Which of 13 crystals that contain nitrogen reaches a band gap of 2.79 eV, within 0.10 eV? We answer by computing candidates in turn with r2SCAN+rVV10 in VASP. Structural relaxation preceded these calculations and used r2SCAN.

For guidance, the known mean atomic mass of each candidate appears below.

```
candidate          mean atomic mass (u)
Si2SnN4 (Pm)                         33
Ga2AsN (P3m1)                        57
Al2InN3 (Cmc2_1)                     35
Y2Sc2AlInN6 (Cm)                     41
GaB4N5 (R3m)                         18
Ta5WN3 (Cm)                         126
YSc2AlN4 (Cm)                        33
InB4N5 (R3m)                         23
Ti3Nb2C2N3 (Imm2)                    40
Al2Ga3N5 (R3m)                       33
Hf3N2 (R-3m)                        113
AlB4N5 (R3m)                         14
Y3Sc4N7 (Cm)                         39
```

The choice of candidates follows a trend in earlier results for crystals that contain nitrogen. There, a higher mean atomic mass mostly comes with a smaller band gap.

Al2InN3 is calculated first. The result is 1.95 eV.

The value lies below the target, so we move to a lower mean atomic mass. AlB4N5 has 14 u and gives 3.43 eV.

By a linear estimate, the target corresponds to a mean atomic mass of about 23 u. InB4N5, at 23 u, is the nearest remaining choice. It yields 0.00 eV.

Fitting a straight line to the last two results gives a mean atomic mass of about 16 u. Of the candidates left, GaB4N5 lies closest with 18 u. The calculation returns 2.74 eV.

The target is met by GaB4N5, with 2.74 eV. The search used four runs in total.